A search among crystals that contain sulfur for a chosen elastic constant C11

Goal: an elastic constant C11 of 57 GPa, to within 3 GPa. The candidates are 10 crystals that contain sulfur. MACE-MPA-0+D3(BJ) calculations in MACE are run for one at a time. We start from earlier calculations. They give the following volume per atom for the candidates.

| candidate | volume per atom (Å³) |
|---|---|
| ZnS (wurtzite) | 19.53 |
| Hf4SeS7 (P3m1) | 21.87 |
| ZnBe3Te3S (R3m) | 21.38 |
| Zr2SeS3 (P3m1) | 23.02 |
| ScBiSO2 (I4mm) | 15.30 |
| CuInS2 (R-3m) | 22.42 |
| Ga2In2Te3S (R3m) | 29.41 |
| CdPbSeS (R3m) | 24.10 |
| ZrHfSeS3 (P3m1) | 22.41 |
| YAlS3 (R32) | 20.57 |

For crystals that contain sulfur, earlier results help. When the volume per atom is larger, the elastic constant C11 is mostly lower. The choice follows this trend.

For ZnBe3Te3S, the first candidate, the calculation gives 110 GPa. Too high. We move to a larger volume per atom and pick CdPbSeS (24.10 Å³). The result is 89 GPa. Draw a straight line through the last two results. It reaches the target near a volume per atom of 28.24 Å³. The closest remaining candidate is Ga2In2Te3S (29.41 Å³), which gives 57 GPa. Close enough. This is the crystal with a result near 57 GPa, and no more candidates are needed.